Target: a lattice parameter b of 3.2932 Å for WMoSb2P2 (Cm), to within 0.0006 Å. Variable: share of Sb replaced by Te. Calculations: r2SCAN, VASP 6.6.1. Calculations are available only at 0, 8.33, 12.5 and 25 %.

At 0 %, the calculation yields 3.2855 Å. The value from the first run, taken at the outermost setting, was too low. This left one side of the range open, and 12.5 % was tried next, with the result 3.2929 Å. The deviation from the target 3.2932 Å is within the tolerance, so the search stops here.